Using UPET 0.3.1 with PET-OMat-S, candidates from 13 crystals of space group P3m1 are calculated one by one until the mean nearest-neighbour distance matches 2.382 Å within 0.030 Å.

Known in advance is the mean atomic mass of each candidate, as listed here:

```
candidate   mean atomic mass (u)
SiGe2                      57.78
YAlB2N4                    24.19
Sn2PbTe2Se                129.80
Fe3CoPd2                   73.22
WMoSiC                     79.97
Al2InSbAs2                 73.40
MgCd3SeS3                  67.09
NbWMo                     124.23
Ta3NbIr8                  181.13
ZnCd5S6                    68.32
ZnHgBiI                   150.46
ZrHfGeSe6                  90.69
Ti2WSiC4                   44.46
```

In earlier results for crystals of space group P3m1, crystals with a higher mean atomic mass mostly show a larger mean nearest-neighbour distance. That is the rule used here to select candidates.

1. As a first candidate, Ti2WSiC4 gives 1.972 Å.
2. Since the result is too low, we pick a crystal with a higher mean atomic mass, namely ZrHfGeSe6 (90.69 u), and get 2.714 Å.
3. From a linear estimate based on the last two results, the target lies near a mean atomic mass of 70.00 u. We take ZnCd5S6 (68.32 u) and get 2.515 Å.
4. The last two results, joined by a straight line, point to a mean atomic mass of about 53.37 u. Of those left, SiGe2 with 57.78 u is nearest. It yields 2.435 Å.

The search ends here with no crystal found. The results and the guiding rule indicate that reaching the target of 2.382 Å would need a mean atomic mass between 44.46 u and 57.78 u. None of the remaining candidates has a mean atomic mass in that interval. Closest was SiGe2, at 2.435 Å.